For LuPO4 (I4_1/amd), the pressure is sought at which the lattice parameter c equals 5.85 Å within 0.01 Å. All runs use PBEsol in VASP 6.6.1. Runs exist for 0, 5, 10 and 15 GPa only.

At 5 GPa, the starting point, the result is 5.92 Å. At this point the value is too high. From physics, pressure usually shortens the lattice parameters, so 10 GPa comes next, with a result of 5.88 Å. The last two runs, joined by a straight line, point to roughly 13.8 GPa. 15 GPa is the closest setting available and yields 5.85 Å. Here the result is close enough to 5.85 Å to fall within the tolerance, which ends the search.